## Finding the biaxial strain in the (001) plane that gives MnFeNi5Pt (Pmm2) a set volume per atom

The volume per atom of MnFeNi5Pt (Pmm2) depends on the biaxial strain in the (001) plane. We look for the setting that gives 11.86 Å³, within 0.02 Å³. Each run uses PBE in the unnamed code. Our data set gives results at -3, -2, -1 and 0 % only.

The search starts at -3 %, with a result of 11.62 Å³. Here stretching a crystal usually gives it more volume. Our result is too low, so -2 % is the sensible next step. It yields 11.74 Å³.

A straight line through the last two runs reaches the target at about -1.0 %. The nearest available setting is -1 %. It gives 11.85 Å³. This meets the target of 11.86 Å³. The search ends.